# What pressure gives TaSbS4 (Cm) the mean nearest-neighbour distance we want?

The question here is which pressure brings the mean nearest-neighbour distance of TaSbS4 (Cm) to 2.456 Å, within 0.001 Å. We answer it with LDA calculations in SIESTA 5.4.2. The choice is limited to the settings that can actually be calculated, namely 0, 1.5, 3 and 4.5 GPa.

At 0 GPa, the first calculation comes out at 2.463 Å. Physics gives a clear hint here, since pressure usually brings the atoms closer together. As the value so far is too high, the next step is 3 GPa, which yields 2.456 Å. With this result inside the tolerance, the search is complete after two runs.